Search over pressure for a target volume per atom of Al2Pt (Fm-3m)

Calculations with PBE, performed in the unnamed plane-wave code, were used to establish at which pressure the volume per atom of Al2Pt (Fm-3m) came to 17.23 Å³ within a tolerance of 0.06 Å³. The calculations were restricted to -2, -1, 0, 0.9, 2.1, 4.5, 9, 15 and 22.5 GPa, and no other settings were available.

The initial setting was 0 GPa, for which 17.52 Å³ was obtained.
The current value was too high, and because pressure lowers the volume per atom, the search turned to the side this implied. At 2.1 GPa the result was 17.25 Å³.
This value satisfied the tolerance set for the target, and the search finished after two runs in total.